Suppose we need a crystal with an effective electron mass of 0.40 mₑ, within 0.03 mₑ, and we have 13 crystals of three elements to choose from. The effective electron mass is calculated with revPBE in GPAW, one candidate at a time. The structures used here were not relaxed with the same method but had been relaxed beforehand with PBEsol. The minimum direct gap of each candidate is already known from earlier calculations, and the table below lists it.

```
candidate         minimum direct gap (eV)
ZnHg2Te3 (C2)                         0.8
ScAlO3 (R3c)                          4.9
TlBiBr4 (Cmmm)                        1.2
Hf3Si3N8 (C2)                         1.8
Zn2HgTe3 (I-4m2)                      0.6
AlBiO3 (R3m)                          3.0
CsSbF6 (R-3)                          5.4
Li2TeO4 (Cmcm)                        2.2
TaNbN2 (Imm2)                         0.7
HfSO (P2_13)                          3.6
Al2InN3 (Cc)                          2.1
SnSiO4 (F-43m)                        3.0
SrClF (P4/nmm)                        6.1
```

Earlier work on crystals of three elements shows a trend that helps here, since a larger minimum direct gap tends to come with a larger effective electron mass. Following this trend, we can pick the next candidate more sensibly.

To get started, we calculate Zn2HgTe3 and obtain 0.05 mₑ.

This is too low, so we next try a crystal with a larger minimum direct gap: TlBiBr4, whose minimum direct gap is 1.2 eV. It gives 0.39 mₑ.

So this is the crystal we were looking for, with a result close enough to 0.40 mₑ. The search took two runs.